## Screening crystals that contain iodine for a given Young's modulus

We now ask which of 10 crystals that contain iodine has a Young's modulus of 14.17 GPa, within 1.00 GPa. The Young's modulus is calculated with PBE in VASP, one candidate at a time. Before starting, it helps to recall the volume per atom of the candidates, known from earlier calculations:

| candidate | volume per atom (Å³) |
|---|---|
| CsTlI3 (cubic perovskite) | 49.768 |
| KSrI3 (P4/mbm) | 49.845 |
| CsKI2 (P-3m1) | 53.200 |
| CsTlI2 (P-3m1) | 52.492 |
| CsK3I2Br2 (I4/mmm) | 46.688 |
| NaLaBiI (P4/mmm) | 36.243 |
| NaLaSbI (P4/mmm) | 35.072 |
| Cs4HI2F (Cmmm) | 43.876 |
| Cs4IBr3 (Im-3m) | 44.775 |
| CsCaIBr2 (P4/mmm) | 41.720 |

Earlier results for crystals that contain iodine show that those with a larger volume per atom mostly have a lower Young's modulus. We use this to guide the choice of candidates.

Our starting candidate is CsTlI2. Its Young's modulus turns out to be 11.60 GPa. That lies below the target, so we look for a smaller volume per atom. The choice is KSrI3, whose volume per atom is 49.845 Å³, and the result is 13.84 GPa. That matches the target of 14.17 GPa, so this is the crystal we wanted, and the search is complete after two runs.